# Which of the crystals that contain selenium has the wanted band gap

We now ask which of 10 crystals that contain selenium has a band gap of 1.90 eV, within 0.03 eV. The band gap is calculated with B3PW91 in PySCF, one candidate at a time. Before these calculations, the structures were relaxed with a different method, PBEsol.

Each candidate comes with a known mean atomic mass, listed here.

| candidate | mean atomic mass (u) |
|---|---|
| Cd4Te2SeS (Pm) | 102 |
| Sn3PbSe4 (Pm-3m) | 110 |
| ZnCdSe2 (P3m1) | 84 |
| SrSe (rock salt) | 83 |
| CdSe (wurtzite) | 96 |
| Cd3HgSeS3 (Pm) | 89 |
| Cd2TeSe (P3m1) | 108 |
| HgPbSe2 (P3m1) | 141 |
| PbSe (rock salt) | 143 |
| Zn2TeSe (P3m1) | 84 |

In earlier results for crystals that contain selenium, crystals whose mean atomic mass is higher mostly have a band gap that is smaller. This gives us a reasonable order in which to try the candidates. We begin with SrSe, which gives 3.79 eV. Since the value is too high, the next candidate should have a higher mean atomic mass. We take HgPbSe2, with 141 u, which gives 1.36 eV. That lies below the target, so we look for a lower mean atomic mass. The choice is Sn3PbSe4, whose mean atomic mass is 110 u, and the result is 0.00 eV. This result for Sn3PbSe4 lies further from the target, which the rule of thumb did not predict. So the mean atomic mass is only part of the picture, and we carry on. We are below the target, and a crystal with a lower mean atomic mass comes next: ZnCdSe2, at 84 u. Its result is 1.91 eV. The result lies within the tolerance, which makes this the crystal sought. No further candidates need to be checked.